**Matching a target minimum optical phonon frequency among crystals with the antifluorite structure**

The question was which of 10 crystals with the antifluorite structure had a minimum optical phonon frequency of 367.0 cm⁻¹, within 9.0 cm⁻¹. The minimum optical phonon frequency was calculated for one candidate at a time with LDA in VASP.

Each candidate's mean atomic mass had been known before the search and is given here.

```
candidate	mean atomic mass (u)
Li2S	15.3
Be2Si	15.4
In2Cd	114.0
In2Pt	141.6
Co2Si	48.7
Mg2Sn	55.8
In2Au	142.2
Ga2Pt	111.5
Al2Au	83.6
Ga2Au	112.1
```

Earlier results for crystals with the antifluorite structure showed that those with a higher mean atomic mass mostly had a lower minimum optical phonon frequency, and this guided the choice of candidates. First, In2Au was taken, giving a minimum optical phonon frequency of 120.6 cm⁻¹. To raise the value, Be2Si was calculated next, its mean atomic mass being 15.4 u and thus lower. The result was 371.4 cm⁻¹. As this crystal met the target of 367.0 cm⁻¹, it was taken as the result of the search.